The task is to find the biaxial strain in its plane at which the ionisation energy of WMoTe4 (single layer) reaches 4.77 eV, within 0.01 eV. Calculations with PBEsol in VASP 6.6.1 answer this. Calculations are available only at -2, -1, 0, +1 and +2 %.

Run 1 is at +2 % and gives 4.93 eV. The first run used an extreme setting. Its value was too high. Only settings on one side remain. The next run uses 0 %. It gives 4.85 eV. The straight line through the last two points gives -2.0 %. The nearest possible setting is -2 %. There the value is 4.77 eV. This value is close enough to the target. The search is complete.